This section searches 9 crystals of space group P2_13 for a transverse speed of sound of 3.1 km/s within 0.1 km/s. Each candidate is calculated in turn with r2SCAN in VASP 6.6.1.

Previous calculations already determine the mean nearest-neighbour distance for every candidate, which the table summarises.

```
candidate  mean nearest-neighbour distance (Å)
IrSbTe                                  2.6667
RhSi                                    2.4829
AlPt                                    2.6038
FeSi                                    2.2567
NiSi                                    2.3342
IrSbSe                                  2.5820
IrSi                                    2.4687
RuSi                                    2.3802
CoSi                                    2.2937
```

Earlier results establish a rule that holds for crystals of space group P2_13: as the mean nearest-neighbour distance rises, the transverse speed of sound mostly falls. This rule steers the search. The first candidate is RuSi, and its transverse speed of sound comes out as 3.7 km/s. To bring the result down, we take a crystal with a larger mean nearest-neighbour distance, namely RhSi at 2.4829 Å. Its result is 3.4 km/s. The last two results, joined by a straight line, point to a mean nearest-neighbour distance of about 2.5856 Å. Among the candidates left, IrSbSe with 2.5820 Å is nearest, and its result is 2.9 km/s. None of the untried candidates has a mean nearest-neighbour distance between 2.4829 Å and 2.5820 Å, the range in which the results so far and the search rule place the wanted crystal. The search therefore ends after three runs without finding it. The closest value belongs to IrSbSe, at 2.9 km/s.